We want to find the pressure at which Ge5Te3Se2 (R-3m) has a mean nearest-neighbour distance of 2.8631 Å, to within 0.0010 Å. The calculations are done with PBEsol in VASP. No settings other than 0, 0.5, 1, 1.5 and 2 GPa can be used for a run.

We start at 0 GPa and obtain 2.8710 Å. Known from physics: pressure usually brings the atoms closer together. With the current value too high, the search moves to 1 GPa and obtains 2.8558 Å. From a linear estimate through the two most recent runs, the target should lie at about 0.52 GPa. The next run is at 0.5 GPa, the nearest available setting, and gives 2.8632 Å. With this, the target of 2.8631 Å is met within the tolerance, and the search stops.

The table below lists every run described above, in the order in which it was made.

```
pressure (GPa)  mean nearest-neighbour distance (Å)
0                                            2.8710
1                                            2.8558
0.5                                          2.8632
```